We searched for the pressure that gave SrTiO3 (cubic perovskite) a change in volume per atom of -6.1 %, within 0.3 %. The calculations used rigid-ion Morse in LAMMPS. The answer had to come from runs at 4, 8, 12 and 16 GPa. Those were the only settings allowed.

A first run at 8 GPa came out at -4.2 %.

This was too high. With one run only, the direction was unknown. A run at 12 GPa gave -6.0 %. This lay within the tolerance of the target, so we stopped.